**Screening crystals that contain aluminium for a given effective hole mass**

This section searches 14 crystals that contain aluminium for an effective hole mass of 0.218 mₑ within 0.010 mₑ, calculating one candidate after another with r2SCAN+D3(BJ) in VASP 6.6.1. Before the calculations reported here, each structure was relaxed using PBEsol.

For each candidate, the minimum direct gap is available from earlier calculations. The values are these:

```
candidate,minimum direct gap (eV)
Al3Sb2As (I-4m2),1.33
AlGa4As5 (I-4),1.29
Al2GaSb2As (Imm2),0.98
AlGaInN3 (Imm2),1.60
AlIn4As5 (R3m),0.45
AlGaInP3 (Imm2),1.89
GaAlSb2 (Pmc2_1),0.81
Al5As4P (R3m),2.56
AlGa4Sb5 (I-4),0.77
Al3AsP2 (P3m1),2.90
Al2Ga2InAs5 (I-4m2),1.12
AlInSbP (P3m1),0.45
Al2In4As3P3 (Pmm2),1.19
AlN (wurtzite),4.80
```

The choice is guided by earlier results for crystals that contain aluminium, in which a larger minimum direct gap was mostly accompanied by a larger effective hole mass.

1. The first run, on AlGaInN3, yields 0.422 mₑ.
2. Too high. Next: AlIn4As5, with a smaller minimum direct gap (0.45 eV). Result: 0.086 mₑ.
3. A straight line through the last two results puts the target at a minimum direct gap of about 0.90 eV. Of the crystals left, Al2GaSb2As comes nearest, with 0.98 eV, and gives 0.167 mₑ.
4. Since the value lies below the target, Al3Sb2As is chosen for its larger minimum direct gap of 1.33 eV. It yields 0.216 mₑ.

With this result the crystal matches the target of 0.218 mₑ within the tolerance, and the search stops.